This part of the work searches over pressure for H3C4S2NO (P-1) until its band gap matches 0.754 eV to within 0.030 eV, using r2SCAN+D3(BJ) calculations in the unnamed code. Only 0, 1.5, 3 and 6 GPa are open to us as settings for the runs.

Starting from 0 GPa, we get 1.294 eV. A value that is too high from the very end of the range narrows things down to one side. Our next run therefore used 1.5 GPa, and it returned 1.093 eV. From the last two points, a straight line hits the target at roughly 4.0 GPa. The closest setting on offer is 3 GPa, with a result of 0.939 eV. A linear estimate from the last two runs points to about 4.8 GPa. The nearest available setting is 6 GPa, and it gives 0.739 eV. This is close enough to the target of 0.754 eV, and we stop after four runs.